## A crystal with a given effective electron mass among crystals that contain aluminium

Calculations with LDA in SIESTA 5.4.2 are run on 9 crystals that contain aluminium, one after the other, until one has an effective electron mass of 0.26 mₑ within 0.01 mₑ. Relaxation of the structures was done earlier with HSE06, not with the method used here. For each candidate, the band gap from earlier calculations is shown in the table.

```
candidate         band gap (eV)
AlCdNO (Pmc2_1)            0.80
Mg2AlAgS4 (Aem2)           1.62
Al2GaBiO6 (R3)             2.55
MgAlNO (Pmc2_1)            2.92
Mg2AlAgS4 (Ama2)           1.38
Li2AlGaSe4 (I-4)           2.49
AlGaCu2Se4 (I-4)           0.60
AlCdAgTe3 (Cm)             0.35
AlGaAg2Se4 (I-4)           0.74
```

The choice is guided by earlier results for crystals that contain aluminium. In these, the effective electron mass is mostly larger where the band gap is larger.

A first calculation on Mg2AlAgS4 (Ama2) gives 0.22 mₑ. To bring the value up, a crystal with a larger band gap is chosen. This is Mg2AlAgS4 (Aem2) (1.62 eV), which gives 0.22 mₑ. The result falls short of the target. We move to Li2AlGaSe4, with a larger band gap of 2.49 eV, and get 0.24 mₑ. This is too low. A crystal with a larger band gap is next: Al2GaBiO6, with 2.55 eV. It gives 0.58 mₑ. The search stopped after four runs. According to the results and the search rule, the wanted band gap lies between 2.49 eV and 2.55 eV. No untried candidate has a band gap in this range. The closest result was 0.24 mₑ, for Li2AlGaSe4.